### Finding a crystal with a set maximum zone-centre phonon frequency without LO shift among crystals that contain cobalt

Question: which of 11 crystals that contain cobalt reaches a maximum zone-centre phonon frequency without LO shift of 301.4 cm⁻¹, within 5.0 cm⁻¹? I compute candidates one by one using PET-OMat-S in UPET 0.3.1.

For each candidate, the mean nearest-neighbour distance is already known from earlier calculations:

```
candidate	mean nearest-neighbour distance (Å)
CoIrRuSi6 (I4mm)	2.3865
AlCo2Ge2 (P-3m1)	2.3960
CoCu8 (I4/mmm)	2.5357
LaMg2Co9 (R-3m)	2.5148
Fe2CoPtB2 (Pma2)	2.1633
CoPdSi2 (P2_1)	2.4004
CoNiPdPt (P4mm)	2.6364
Co3Pd3Sb2 (P4mm)	2.6455
Zr2Co2SbAs (R3m)	2.5323
Al4CoRh (R-3m)	2.4523
FeCo3Ni (Cm)	2.4762
```

Within crystals that contain cobalt, earlier results link a larger mean nearest-neighbour distance to a lower maximum zone-centre phonon frequency without LO shift in most cases. I let this steer the search.

My first run is for CoNiPdPt. The maximum zone-centre phonon frequency without LO shift is 229.4 cm⁻¹. The result is below the target. Next is LaMg2Co9, whose mean nearest-neighbour distance is smaller at 2.5148 Å. It gives 290.7 cm⁻¹. The linear estimate from the last two runs is a mean nearest-neighbour distance near 2.4936 Å. The closest remaining candidate is FeCo3Ni, at 2.4762 Å. It gives 265.5 cm⁻¹. The run for FeCo3Ni goes against the tendency. Other factors besides the mean nearest-neighbour distance matter. Since the value falls short, I move to a smaller mean nearest-neighbour distance and choose CoPdSi2 (2.4004 Å). The result is 352.7 cm⁻¹. From a straight line through the two latest results, the target lies near a mean nearest-neighbour distance of 2.4450 Å. Al4CoRh, with 2.4523 Å, is closest and gives 304.9 cm⁻¹. It matches the target of 301.4 cm⁻¹, and I stop after five runs.